There are 14 crystals that contain tantalum to choose from. We look for one with a mean nearest-neighbour distance of 1.8814 Å, within 0.0200 Å. The mean nearest-neighbour distance is calculated with MACE-MPA-0 in MACE, one candidate at a time. The following table gives the known mean atomic mass of every candidate.

| candidate | structure | mean atomic mass (u) |
|---|---|---|
| TaAu3S4 | P-43m | 112.51 |
| Y2TaPO8 | Cm | 43.14 |
| Ta3Nb3Ru2C4 | P-3m1 | 89.31 |
| NaLaTa2O6 | Fm-3m | 61.98 |
| TaAlGe2O6 | Fm-3m | 44.92 |
| TaFe3 | Cu3Au type | 87.12 |
| HfTa2O6 | I4/mmm | 70.71 |
| ZrTa3C4 | Cmmm | 85.26 |
| ScHfTaO6 | P4_2nm | 55.60 |
| TaGeSnC | P3m1 | 96.08 |
| Ta5NbC2N | P1 | 115.08 |
| Ti3Ta3Al2C4 | P-3m1 | 65.70 |
| HfTaPb2O6 | Fm-3m | 86.98 |
| Ta3NbC2 | P3m1 | 109.96 |

The choice is guided by earlier results for crystals that contain tantalum. In those, the mean atomic mass and the mean nearest-neighbour distance mostly increase together. A higher mean atomic mass therefore points to a larger mean nearest-neighbour distance.

The first calculation is for ScHfTaO6. It gives 2.0297 Å.

Too high. We move to a lower mean atomic mass and choose Y2TaPO8 (43.14 u). The result is 1.8886 Å.

This is the crystal we were looking for. The search stops here.